Searching films with (110) faces for a chosen ionisation energy

The task is to find which of 15 films with (110) faces comes to an ionisation energy of 5.064 eV, allowing 0.090 eV. The candidates are calculated with LDA in GPAW 26.7.0, one at a time. A separate method, PBE, was used to relax the crystal structures before these calculations were made. From previous calculations, the band gap is known for all of the candidates. These values are collected in the table.

| candidate | crystal structure | film | band gap (eV) |
|---|---|---|---|
| InP(110) | zinc blende | 10.5 Å | 0.956 |
| Sn(110) | diamond | 4.7 Å, H-capped | 1.123 |
| Hg3TeSe2(110) | – | 7 Å, Se at the surface | 0.480 |
| Si5Se2S8(110) | – | 10 Å, Se at the surface | 2.032 |
| SiGe(110) | zinc blende | 11.9 Å, H-capped | 0.918 |
| SiO2(110) | rutile | 6.0 Å | 4.034 |
| Al2B5N7(110) | – | 9 Å, Al at the surface | 0.236 |
| CdS(110) | zinc blende | 8.4 Å | 1.463 |
| GeSn(110) | zinc blende | 11.0 Å, H-capped | 0.198 |
| AlCuSe2(110) | I-42d | 10.0 Å | 1.220 |
| InSb(110) | zinc blende | 4.7 Å | 0.955 |
| PbS(110) | rock salt | 12.7 Å | 1.042 |
| GaCuS2(110) | I-42d | 3.8 Å | 2.074 |
| ZnTe(110) | zinc blende | 10.9 Å | 1.441 |
| YScInN3(110) | – | 10 Å, Y at the surface | 0.691 |

Among films with (110) faces, a larger band gap has mostly been found together with a higher ionisation energy in earlier results, so this helped decide which candidate to try next.

The first candidate is Al2B5N7(110), and its ionisation energy comes out as 3.099 eV. The value is too low. The next choice is therefore Si5Se2S8(110), which has a larger band gap of 2.032 eV, and its result is 6.133 eV. A straight line through the two latest results points to a band gap near 1.399 eV. The remaining candidate closest to this is ZnTe(110) (1.441 eV). The calculation yields 5.418 eV. A linear estimate points to a band gap of about 1.148 eV. Among the remaining crystals, Sn(110) is closest (1.123 eV). For it, 5.113 eV is found. With this value inside the tolerance, this crystal is the one that was looked for.